The aim is the share of Ge replaced by Hf that brings the linear thermal expansion coefficient at 300 K of GeO2 (rutile) to 5.6 ×10⁻⁶/K, within 0.2 ×10⁻⁶/K. Calculations with PBEsol in VASP answer this. Calculations are available only at 0, 25, 50, 75 and 100 %.

At 100 %, the first run yields 2.5 ×10⁻⁶/K. The first run used an extreme setting and gave a value below the target, so only settings on one side remain. The next is 75 %, which gives 3.6 ×10⁻⁶/K. A linear estimate from the last two runs puts the target at about 30 %. The nearest setting available is 25 %, which gives 4.4 ×10⁻⁶/K. The step was in the right direction but too short. Going further, to 0 %, gives 5.6 ×10⁻⁶/K. This is within tolerance of the target, and the search ends.